### Searching crystals of four elements for a wanted mean nearest-neighbour distance

This entry records a search among 12 crystals of four elements for a mean nearest-neighbour distance of 2.8587 Å, within 0.0300 Å. I run r2SCAN+rVV10 in the unnamed plane-wave code for one candidate at a time.

The mean atomic mass is already known for every candidate and is listed below.

```
candidate   structure  mean atomic mass (u)
Zn4TeSe2S        P3m1                    72
Mo2TeSeS2        P3m1                    77
ScPbAsBr2       P-6m2                    97
BaSrNi6O8        Immm                    44
AlGaPN           P3m1                    35
Li2WGeO6         P4/m                    37
Zr2GeSnO8         I-4                    42
AlB5P2N4         P3m1                    17
Li2Pd3SO8        R-3m                    35
ZrPdSi2Ge2         C2                    67
ScNb2VB4         Amm2                    41
SrCaNCl           R3m                    44
```

The choice is guided by earlier results for crystals of four elements, where a higher mean atomic mass has mostly come with a larger mean nearest-neighbour distance.

The first candidate is Zr2GeSnO8, and its mean nearest-neighbour distance comes out as 1.9198 Å. The result is too low. Next is ScPbAsBr2, whose mean atomic mass is higher at 97 u, and it gives 2.8628 Å. I stopped here, since this crystal fits the target of 2.8587 Å.